### Maximum zone-centre vibration frequency of Ga2Tl2Te3Se (Pma2) as a function of share of Te replaced by S

Aim: find the share of Te replaced by S at which Ga2Tl2Te3Se (Pma2) has a maximum zone-centre vibration frequency of 348.10 cm⁻¹, within 2.00 cm⁻¹. Method: PET-OMAD-S, run in UPET. No setting other than 33.3, 66.7, 83.3 and 100 % can be run.

Starting at 33.3 %, the value comes out at 325.74 cm⁻¹. 83.3 % comes next and gives 348.98 cm⁻¹. The opening run, made at the end of the range, came out too low, which left only one direction to search. That is within the tolerance, so the search ends here. Exactly 348.10 cm⁻¹ would lie at roughly 81.4 %, by interpolation between runs.